Question: at which biaxial strain in the (11-20) plane does the minimum direct gap of Al4GaInN6 (P3m1) reach 1.20 eV, within 0.02 eV? Calculations with PBEsol in VASP are used to find out. Calculations are limited to 0, +0.8, +1.6 and +2.4 %.

The first setting tried is 0 %, which gives 1.42 eV.

First run used the outermost setting, and the value was too high. That leaves settings on one side only. Next: +1.6 %, which gives 1.20 eV. This meets the target of 1.20 eV. Search ends.